### Biaxial strain in its plane as a control on the minimum direct gap of AgBiPCl (single layer)

Using HSEsol in VASP 6.6.1, we look for the biaxial strain in its plane that brings the minimum direct gap of AgBiPCl (single layer) to 1.41 eV, within 0.01 eV. All structures here are relaxed beforehand with r2SCAN. Runs are available at -1, 0, +1 and +2 % and at no other setting, so the answer must be one of these.

Our first setting is 0 %. It gives 1.48 eV. The value lies above the target. A single run gives no direction, so we add a second run at -1 %, which gives 1.53 eV. A linear estimate from the last two runs points to about +1.4 %. We run at +1 %, the closest setting we have, and get 1.41 eV. That value lies close enough to the target, 1.41 eV, and we stop after three runs.